# Which of the sheets that contain aluminium has the band gap we want

Finding which of the 11 sheets that contain aluminium has a band gap of 4.37 eV, within 0.20 eV, meant calculating the candidates one after the other, which I did with r2SCAN+D3(BJ) in VASP 6.6.1.

The following table gives the mean nearest-neighbour distance of all the candidates, as found in earlier calculations.

| candidate | form | mean nearest-neighbour distance (Å) |
|---|---|---|
| AlSe | 3 layers | 2.45 |
| AlSb | 2 layers | 2.79 |
| Al8Te2Se3S3 | single layer | 2.42 |
| ScAlSe3 | single layer | 2.45 |
| AlIn2Se3 | single layer | 2.49 |
| Mg2Al2Se5 | 2 layers | 2.45 |
| AlClO | 2 layers | 2.00 |
| AlTe | single layer | 2.60 |
| AlCl3 | single layer | 2.32 |
| ScAlCl6 | 2 layers | 2.35 |
| Al4TeSeS2 | single layer | 2.37 |

Earlier results for sheets that contain aluminium show that those with a larger mean nearest-neighbour distance mostly have a smaller band gap, and I used this to guide the choice. For AlSb, the first one I calculated, the result was 0.00 eV. To bring the value up, the next candidate needed a smaller mean nearest-neighbour distance, so I took Al8Te2Se3S3 (2.42 Å), which gave 1.70 eV. Being too low, the result pointed to a crystal with a smaller mean nearest-neighbour distance. That was AlCl3, at 2.32 Å, with a result of 6.35 eV. The last two results, joined by a straight line, point to a mean nearest-neighbour distance of about 2.36 Å. Among the remaining crystals ScAlCl6 is closest, with 2.35 Å, and it gave 4.34 eV. This is therefore the crystal the search was meant to find, reached after four runs.